Which of 10 crystals of four elements has an effective electron mass of 1.891 mₑ, within 0.040 mₑ? The effective electron mass is calculated with LDA in Quantum ESPRESSO for one candidate at a time. Structures: relaxed with PBEsol prior to these calculations. Previously calculated band gaps of the candidates are as follows.

```json
[
  {"candidate": "CaTi2GeO6 (Fm-3m)", "band gap (eV)": 1.926},
  {"candidate": "Zr2HfPb3O9 (P3m1)", "band gap (eV)": 2.983},
  {"candidate": "NaSbTeSe (R3m)", "band gap (eV)": 0.759},
  {"candidate": "AlGaCu2Se4 (I-4)", "band gap (eV)": 0.408},
  {"candidate": "CaLa2HfO6 (P2_1/c)", "band gap (eV)": 4.468},
  {"candidate": "HfTiPb2O6 (R3m)", "band gap (eV)": 2.575},
  {"candidate": "Rb2SeI3Cl3 (R3m)", "band gap (eV)": 1.205},
  {"candidate": "BaSrZr2O6 (Pmm2)", "band gap (eV)": 3.210},
  {"candidate": "Ba3TaNbO8 (R3m)", "band gap (eV)": 4.429},
  {"candidate": "La2ZrPbO6 (P2_1/c)", "band gap (eV)": 1.051}
]
```

Earlier results for crystals of four elements show that those with a larger band gap mostly have a larger effective electron mass. This guides the choice of candidates.

1. First candidate: CaTi2GeO6. Its effective electron mass is 0.552 mₑ.
2. Below target. CaLa2HfO6, whose band gap is larger at 4.468 eV, gives 1.872 mₑ.

This crystal matches the target of 1.891 mₑ. The search ends after two runs.